Among 10 crystals that contain tantalum, a crystal with a formation energy of -0.55 eV/atom within 0.08 eV/atom is sought. The formation energy is calculated for one candidate at a time, with PBE in Quantum ESPRESSO 7.5.

For every candidate, the mean atomic mass is available in advance, as listed here.

| candidate | structure | mean atomic mass (u) |
|---|---|---|
| TaNb4CrN6 | P3m1 | 57.4 |
| TaPdGe | P-62m | 120.0 |
| Cs3Ta2NbO9 | P-3m1 | 66.5 |
| TiTa6SiC4 | P-6m2 | 100.8 |
| Rb2TaNbO6 | P4/mmm | 54.1 |
| TaNb4N5 | R-3m | 62.3 |
| Li2TaAsO6 | R3 | 36.6 |
| TaNbO4 | Cmmm | 56.3 |
| TaNbSe8 | P422 | 90.6 |
| TaN | rock salt | 97.5 |

The choice is guided by earlier results for crystals that contain tantalum, in which a higher mean atomic mass mostly came with a higher formation energy. For Li2TaAsO6, the first candidate, a formation energy of -2.05 eV/atom is obtained. With the result too low, TaNbSe8 is calculated next, as its mean atomic mass of 90.6 u is higher. The value obtained is -0.52 eV/atom. This result is close enough to -0.55 eV/atom, and the crystal is taken as the one sought. In total, two runs were made.